# Screening of crystals of space group R3m for a target band gap

Among 15 crystals of space group R3m, a crystal with a band gap of 0.9 eV within 0.1 eV is sought. The band gap is calculated for one candidate at a time, with rSCAN in GPAW. The mean atomic mass is already known for each candidate and is listed below.

| candidate | mean atomic mass (u) |
|---|---|
| GaSbAs2 | 85.3 |
| Al2AsP | 40.0 |
| B2SbAs | 54.6 |
| KNbSe3 | 73.8 |
| V2GeC | 46.6 |
| AlBN2 | 16.5 |
| CdHgTeSe | 129.9 |
| ScBN2 | 20.9 |
| MgHgTeSe | 107.9 |
| In2AsP | 83.9 |
| KNbO3 | 36.0 |
| SrLi4TeC | 36.4 |
| GaBP2 | 35.6 |
| ZnHgTeSe | 118.1 |
| AlAuN2 | 63.0 |

The choice is guided by earlier results for crystals of space group R3m, in which a higher mean atomic mass mostly came with a smaller band gap.

Calculation of the first candidate, KNbSe3, yields 0.3 eV. As the last value lies below the target, B2SbAs, with a lower mean atomic mass of 54.6 u, follows. It yields 0.9 eV. This is the crystal that was looked for. The search is concluded after two runs.